Search over the pressure for a target minimum direct gap of ScGaCu2O4 (P-3m1)

This search looked for the pressure that gave ScGaCu2O4 (P-3m1) a minimum direct gap of 1.931 eV, within 0.020 eV. The minimum direct gap was calculated with PBEsol, using VASP 6.6.1. For this question, the available settings were 0, 3, 6 and 12 GPa, and each run used one of these values.

The first run, at 0 GPa, gave 1.532 eV. The value from the first run was too low, and that run had been made at one end of the range of settings. This left only settings on one side, and of these 6 GPa was run next, giving 1.752 eV. A straight line through the last two runs reached the target at about 10.9 GPa. The nearest available setting was 12 GPa, which gave 1.934 eV. The result was within the tolerance, and the search ended here after three runs.